This record follows a search for the biaxial strain in the (001) plane that brings the volume per atom of HfO2 (P4_2/nmc) to 10.918 Å³, within 0.030 Å³. All runs used PBEsol in GPAW. Calculations are available only at the following settings: -3.6, -2.4, -1.2 and 0 %.

A first calculation at -1.2 % yields 10.723 Å³. We know that stretching a crystal usually gives it more volume. With the value too low, the next run uses 0 % and gives 10.923 Å³. This meets the target within the tolerance. In total the search took two runs. An interpolation between the runs suggests that exactly 10.918 Å³ corresponds to about -0.03 %.